In this example we had 16 crystals that contain beryllium and wanted to find one with a Debye temperature of 912 K, within 30 K. We calculated the Debye temperature with PET-OMAD-S in UPET 0.3.1, one candidate at a time.

The following table shows the volume per atom for each candidate, taken from earlier calculations.

| candidate | structure | volume per atom (Å³) |
|---|---|---|
| BeS | wurtzite | 14.20 |
| Hf2Be2AlSb | P-6m2 | 16.12 |
| Zn2BeCu3 | P-3m1 | 11.48 |
| BeAg2SnSe4 | I-42m | 23.77 |
| ZnBeTeSe | Ima2 | 22.21 |
| ZnBe5 | P6/mmm | 9.20 |
| Be3HgTe4 | P-43m | 24.98 |
| Zn3BeSe4 | P-43m | 20.90 |
| Be5Co | F-43m | 7.92 |
| Be2TeSe | P-4m2 | 19.44 |
| BeSnP2 | I-42d | 19.52 |
| Zn3BeCd3Se7 | R3m | 23.96 |
| BeTe | wurtzite | 22.12 |
| MgZnBeTe3 | P3m1 | 27.64 |
| Be2TeS | P-4m2 | 17.94 |
| BeO | P4_2/mnm | 7.15 |

We used a trend seen in earlier results for crystals that contain beryllium: those with a larger volume per atom mostly had a lower Debye temperature. This guided which candidate we picked.

We began with BeS and obtained a Debye temperature of 700 K.

The result was below the target. We therefore picked ZnBe5, with a smaller volume per atom of 9.20 Å³, and got 805 K.

Since the value was too low, the next candidate needed a smaller volume per atom. We took BeO (7.15 Å³), which gave 1083 K.

A straight line through the last two results put the target at a volume per atom of about 8.41 Å³. Of the candidates left, Be5Co came nearest (7.92 Å³), and it gave 931 K.

That was close enough, and we had found the crystal we were after.